# Finding a wanted substitution energy among phosphorus-doped crystals that contain sulfur

The aim is to find which of 14 phosphorus-doped crystals that contain sulfur has a substitution energy of 1.636 eV, within 0.050 eV. The substitution energy is calculated with PET-OMat-S+D3(BJ) in UPET, one candidate at a time. For each candidate, the change in volume per atom has already been calculated. These values are given in the table that follows.

```
candidate    crystal structure                                                               defect  change in volume (%)
ZrHfTiS6                  P3m1                                            P-doped, cell of 36 atoms                 -0.30
Sb2TeSeS                   P-1                                            P-doped, cell of 30 atoms                 -1.03
Ga3InSe3S                 P3m1                                            P-doped, cell of 32 atoms                 -1.03
Al3Ga5Se4S4               P3m1                                            P-doped, cell of 48 atoms                 -0.06
Mo4TeSeS6                 P3m1                                            P-doped, cell of 36 atoms                 -0.47
MoS2                  P6_3/mmc  P-doped, +1.5% biaxial strain in the (0001) plane, cell of 24 atoms                 -0.56
HfSnS4                    Imma                                            P-doped, cell of 24 atoms                  0.49
AlInS3                     R3c                                            P-doped, cell of 30 atoms                  0.63
Ga2SeS                  P6_3mc  P-doped, −1.5% biaxial strain in the (0001) plane, cell of 32 atoms                 -0.79
Hf2Se3S                   P3m1                                            P-doped, cell of 24 atoms                 -0.52
WS2                   P6_3/mmc                                            P-doped, cell of 24 atoms                 -0.35
ZrHfSeS3                  P3m1                                            P-doped, cell of 24 atoms                 -0.56
Hf4SeS7                   P3m1                                            P-doped, cell of 36 atoms                  0.05
HfSn2SeS5                 P3m1                                            P-doped, cell of 36 atoms                 -0.33
```

Earlier results for phosphorus-doped crystals that contain sulfur indicate that the change in volume per atom and the substitution energy mostly rise together. Candidates with a larger change in volume per atom are therefore expected to have a higher substitution energy.

The first candidate is P-doped ZrHfSeS3, whose substitution energy comes out as 2.649 eV. Since the result is above the target, a crystal with a smaller change in volume per atom is chosen next. This is P-doped Sb2TeSeS, whose change in volume per atom is -1.03 %, and its result is 1.024 eV. The last two results, joined by a straight line, indicate a change in volume per atom of about -0.85 %. The next candidate is therefore P-doped Ga2SeS, whose change in volume per atom of -0.79 % is closest, and the calculation gives 1.659 eV. Since this result is within the tolerance of the target value, the search among the candidates is complete.